Using Stillinger-Weber in LAMMPS, we look for the share of Zn replaced by Cd at which the mean nearest-neighbour distance of ZnSe (zinc blende) equals 2.4763 Å to within 0.0080 Å. Only the settings 0, 25, 50, 75 and 100 % can be computed, and the search is restricted to these values.

We start at 0 % and obtain 2.4547 Å. Since the first run, at the very edge of the range, fell short of the target, the search could only move one way. The run at 50 % followed and returned 2.5090 Å.

The last two points, joined by a straight line, suggest about 20 %. We take the nearest available setting, 25 %, which gives 2.4806 Å. This is within the tolerance, so the search ends here.